# A crystal with a chosen maximum zone-centre phonon frequency without LO shift among crystals of three elements

The task is to find which of 13 crystals of three elements has a maximum zone-centre phonon frequency without LO shift of 604.7 cm⁻¹, within 40.0 cm⁻¹. The maximum zone-centre phonon frequency without LO shift is calculated for one candidate at a time, with SevenNet-0+D3(BJ) in SevenNet.

The mean atomic mass of every candidate is already known. It is listed below.

\begin{tabular}{lr}
\hline
candidate & mean atomic mass (u) \\
\hline
Si3CO8 (Cmmm) & 18.69 \\
Si2CO6 (C222) & 18.24 \\
CdCS3 (R-3c) & 44.12 \\
LiInBr4 (Cmmm) & 73.56 \\
Al3Ga4As7 (C2) & 63.16 \\
SnSiO4 (R-3m) & 35.13 \\
TiSiO4 (P2) & 23.32 \\
BSbO4 (I-4) & 32.76 \\
Bi2Te2Se (R-3m) & 150.43 \\
MgNb2O6 (P2\_12\_12) & 34.01 \\
ZrGeO4 (Pmn2\_1) & 37.98 \\
Hf3Se2S4 (Cm) & 91.29 \\
LuScO3 (R-3c) & 53.58 \\
\hline
\end{tabular}

Earlier results for crystals of three elements show a trend. Those with a higher mean atomic mass mostly have a lower maximum zone-centre phonon frequency without LO shift. This guides the choice. The rule applies only to crystals of three elements. LiInBr4 is calculated first. Its maximum zone-centre phonon frequency without LO shift is 260.8 cm⁻¹. This lies below the target. The search moves to a lower mean atomic mass. The candidate is ZrGeO4 (37.98 u), and it gives 788.0 cm⁻¹. The last two results define a straight line. It reaches the target at a mean atomic mass of roughly 50.35 u. LuScO3, at 53.58 u, is the nearest remaining crystal. It yields 627.7 cm⁻¹. This crystal is the one sought. The search ends.